I sought, among 15 indium-doped crystals, a crystal with a substitution energy of 4.06 eV within 0.20 eV. The substitution energy was computed with LDA in VASP, one candidate at a time.

Earlier calculations provide the distance to the site's neighbours of every candidate, and I collect them here.

| candidate | crystal structure | defect | mean distance to neighbours (Å) |
|---|---|---|---|
| SiC | zinc blende | In-doped, cell of 54 atoms | 2.11 |
| SnSiO4 | Cmmm | In-doped, cell of 24 atoms | 2.09 |
| Al4CuPt | I422 | In-doped, cell of 24 atoms | 3.01 |
| ZnBe4Pd | F-43m | In-doped, cell of 24 atoms | 2.62 |
| Ge5Sn | P3m1 | In-doped, cell of 24 atoms | 2.56 |
| Al2AsP | P3m1 | In-doped, cell of 36 atoms | 2.56 |
| AlNi | CsCl type | In-doped, cell of 32 atoms | 2.55 |
| Ge2SnTe2Se | P3m1 | In-doped, cell of 24 atoms | 3.03 |
| ZnSiN2 | P3m1 | In-doped, cell of 36 atoms | 2.07 |
| HfNiSn | half-Heusler | In-doped, cell of 24 atoms | 2.61 |
| CrWMo2N4 | P-3m1 | In-doped, cell of 32 atoms | 2.20 |
| ZnCd3S4 | P-43m | In-doped, cell of 32 atoms | 2.51 |
| FeCoC2O6 | R-3 | In-doped, cell of 40 atoms | 2.13 |
| SiGeSn2O8 | C2/m | In-doped, cell of 36 atoms | 2.10 |
| SiGeO4 | Cmmm | In-doped, cell of 24 atoms | 2.04 |

Among indium-doped crystals, a larger distance to the site's neighbours has mostly gone together with a lower substitution energy in earlier results, and I let this guide my choice.

1. The first candidate is In-doped SiC, with a substitution energy of 4.45 eV.
2. As the value is too high, I went on to In-doped CrWMo2N4, whose distance to the site's neighbours of 2.20 Å is larger. The calculation gives 4.12 eV.

This crystal is the one sought, and two runs were enough to find it.